Which of 10 films with (100) faces has an electron affinity of 3.31 eV, within 0.05 eV? We calculate the electron affinity one candidate at a time with PBEsol in GPAW. Known values of the band gap, taken from earlier calculations, are given for all candidates in the table.

| candidate | crystal structure | film | band gap (eV) |
|---|---|---|---|
| Si2Ge3Sn(100) | I-4m2 | 4.0 Å, H-capped | 1.39 |
| Ag2Se(100) | Cmcm | 6.9 Å | 1.11 |
| InB2P3(100) | Imm2 | 6.8 Å | 0.64 |
| Cu2GeSe2S(100) | Cmc2_1 | 11.5 Å | 0.47 |
| ZnSiN2(100) | Pna2_1 | 13.1 Å | 2.12 |
| SiGeSn(100) | Ima2 | 4.1 Å, H-capped | 1.77 |
| MgCu2O3(100) | Pmmn | 8.0 Å | 0.18 |
| KCuS2(100) | Cmcm | 5.4 Å | 0.85 |
| Al4GaSb5(100) | Imm2 | 4.4 Å | 1.31 |
| Ca2Mg10Zn3O15(100) | – | 13 Å, Ca at the surface | 0.58 |

The choice is guided by earlier results for films with (100) faces: where the band gap is larger, the electron affinity is mostly smaller. We start with KCuS2(100), which gives 3.65 eV. With the result too high, we turn to Ag2Se(100), which has a larger band gap (1.11 eV). Result: 4.11 eV. The result of Ag2Se(100) moved away from the target, against the rule of thumb, so band gap is not all that counts. The search continues. With the result too high, we turn to SiGeSn(100), which has a larger band gap (1.77 eV). Result: 3.13 eV. The value lies below the target. Next is Si2Ge3Sn(100), whose band gap of 1.39 eV is smaller, and it gives 3.28 eV. Here the search ends, since this is the crystal that was looked for.